Finding the strain along [0001] under uniaxial stress that gives Y3InN4 (R-3m) a desired mean nearest-neighbour distance

Suppose we need the mean nearest-neighbour distance of Y3InN4 (R-3m) to be 2.4074 Å, within 0.0005 Å. Calculations with r2SCAN in VASP tell us which strain along [0001] under uniaxial stress achieves this. Calculations are available only at the following settings: -2.4, -1.6, -0.8 and 0 %.

At -2.4 %, the first run gives 2.4006 Å. The value so far is too low. Since stretching a crystal usually moves its atoms apart, the next setting to try is -1.6 %, which gives 2.4038 Å. A straight line through the last two runs reaches the target at about -0.70 %. The nearest available setting is -0.8 %, which gives 2.4072 Å. The result lies within the tolerance of the target value, so no further runs are needed.